To find which of 8 crystals that contain tungsten reaches a formation energy of -0.461 eV/atom within 0.020 eV/atom, we ran PBEsol calculations in VASP 6.6.1, one candidate at a time. Values of mean nearest-neighbour distance for all candidates were available from earlier calculations:

\begin{tabular}{lr}
\hline
candidate & mean nearest-neighbour distance (Å) \\
\hline
WMoSi4 (P4/nmm) & 2.5886 \\
Nb2VWO8 (Pmmm) & 1.9853 \\
RuW3 (Pm-3n) & 2.5549 \\
NbAl6W2 (C222) & 2.6423 \\
Zr2VW3Si3 (Amm2) & 2.5572 \\
TaNbW2 (F-43m) & 2.7759 \\
Nb2WCN2 (I4mm) & 2.1445 \\
Ta2NbAl2W3 (C2) & 2.5923 \\
\hline
\end{tabular}

For crystals that contain tungsten, earlier results indicated that the formation energy is mostly higher where the mean nearest-neighbour distance is larger. The choice was guided by this.

1. We started with Nb2WCN2, which gave -0.639 eV/atom.
2. The value was below the target. We moved to a larger mean nearest-neighbour distance and took Zr2VW3Si3 (2.5572 Å), which gave -0.463 eV/atom.

That matched the target of -0.461 eV/atom, and no further crystals were checked.